Which shear strain between [100] and [010] brings the mean nearest-neighbour distance of Nb4Cr4CN3 (Amm2) to 2.0284 Å, within 0.0010 Å, was established by successive PBEsol calculations with VASP 6.6.1. Only the settings 0, +2.25, +4.5 and +6.75 % can be examined, as the runs are restricted to these values.

The first calculation, at +6.75 %, gives 2.0259 Å. With the first run placed at one end of the range of settings and its result too low, the remaining candidates all lay on one side, and the following run, at +4.5 %, gave 2.0323 Å. No available setting meets the target of 2.0284 Å within the tolerance. It falls between the results of the adjacent settings +4.5 % and +6.75 %, of which +6.75 % comes closest with 2.0259 Å. Linear interpolation between them places the target at roughly +5.9 %.